**Screening of crystals that contain ruthenium for a target longitudinal speed of sound**

Which of 13 crystals that contain ruthenium has a longitudinal speed of sound of 5.26 km/s within 0.07 km/s? To answer this, candidates were calculated one after another using PBEsol as implemented in the unnamed plane-wave code.

The table below gives the volume per atom of each candidate, taken from earlier calculations.

\begin{tabular}{lrr}
\hline
candidate & structure & volume per atom (Å³) \\
\hline
Al2Ru & Cmcm & 13.7 \\
RhRu2 & CdI2 type & 13.4 \\
NiRhRu2 & P3m1 & 12.8 \\
Co2RuMo & P4/mmm & 12.1 \\
Ta3GaRu2 & P4/mmm & 15.9 \\
Al3CoNiRu & P4mm & 12.1 \\
LaRu3B2 & P6/mmm & 13.3 \\
TaRuGe & P-6m2 & 15.1 \\
Al3NiCuRu & P4mm & 12.6 \\
Al3NiCuRu & P3m1 & 12.6 \\
TaNbRu2 & P4/mmm & 15.6 \\
Al5Ni2PtRu2 & P4/mmm & 12.9 \\
PtRuW2 & Pmm2 & 14.8 \\
\hline
\end{tabular}

The choice of the next candidate draws on earlier results for crystals that contain ruthenium, in which a larger volume per atom was mostly accompanied by a lower longitudinal speed of sound.

1. The calculation for Al3NiCuRu (P3m1), the first candidate, gives 6.01 km/s.
2. Being above the target, this result points to a larger volume per atom. Al2Ru, with 13.7 Å³, was therefore calculated next and gives 6.96 km/s.
3. The result for Al2Ru moved away from the target, contrary to the rule of thumb, so the volume per atom is evidently not the only factor. Being above the target, this result points to a larger volume per atom. Ta3GaRu2, with 15.9 Å³, was therefore calculated next and gives 4.64 km/s.
4. Joining the last two points by a straight line suggests a volume per atom of roughly 15.3 Å³. We therefore calculated TaRuGe (15.1 Å³), the closest of those left, obtaining 5.29 km/s.

The search thus ends with this crystal, whose value agrees with the target of 5.26 km/s within the tolerance.